Problem: from 12 crystals of space group Pm, find a crystal with a Young's modulus of 94.34 GPa (tolerance 9.00 GPa). The Young's modulus is computed with PET-OMat-S in UPET 0.3.1 for one candidate at a time. Earlier calculations give the following values of volume per atom for the candidates.

```
candidate       volume per atom (Å³)
Co2Pd2SiGe                    13.130
Fe3CoB4                        7.908
Co2PdIrGe4                    14.918
CoNi2Cu4Ir                    11.876
AlIn3SbN3                     17.827
Ca3AgAu2Sb2P                  23.347
Mn3PdIrMo3                    13.606
Zr4Pd3PtSi2Ge2                16.981
AlGa5As6                      23.772
HfMoCN                        11.919
PdPt3SiGe3                    16.424
MgGaInSnN4                    14.070
```

For crystals of space group Pm, earlier results suggest that a larger volume per atom usually comes with a lower Young's modulus, so the choice follows that trend.

1. The search begins with Co2Pd2SiGe, and the result is 138.38 GPa.
2. The result is above the target. The next candidate should have a larger volume per atom, and Co2PdIrGe4 (volume per atom 14.918 Å³) gives 146.97 GPa.
3. The result for Co2PdIrGe4 departs from the expected trend and takes the value away from the target, so the volume per atom cannot be all that matters. The search continues. A candidate with a larger volume per atom should bring the value down. The next one is AlIn3SbN3, whose volume per atom is 17.827 Å³, and it gives 92.18 GPa.

The search ends here after three runs: this crystal meets the target.